Matching a wanted mean nearest-neighbour distance within crystals of space group I4/m that contain platinum

This section looks for a mean nearest-neighbour distance of 2.6928 Å, within 0.0300 Å, among 10 crystals of space group I4/m that contain platinum. We compute the mean nearest-neighbour distance of each candidate separately, with PBEsol in the unnamed code.

The known mean atomic mass of the candidates is as follows.

| candidate | mean atomic mass (u) |
|---|---|
| Pt4Mo | 175.25 |
| TaPt4 | 192.25 |
| Sr2PtTeO6 | 59.39 |
| Ta8Ni3Pt | 151.56 |
| Ca2TiPtO6 | 41.91 |
| Pt4W | 192.83 |
| Sr2TiPtO6 | 51.42 |
| BaPt4Si4 | 114.44 |
| CrPt4 | 166.46 |
| VPt4 | 166.25 |

Earlier work on crystals of space group I4/m that contain platinum shows a trend. A higher mean atomic mass mostly comes with a larger mean nearest-neighbour distance. The next candidate is chosen with this in mind.

Sr2PtTeO6 is calculated first. It gives 2.1537 Å. The value falls short of the target. A higher mean atomic mass is called for. CrPt4 has 166.46 u and gives 2.6975 Å. This is the crystal that was sought.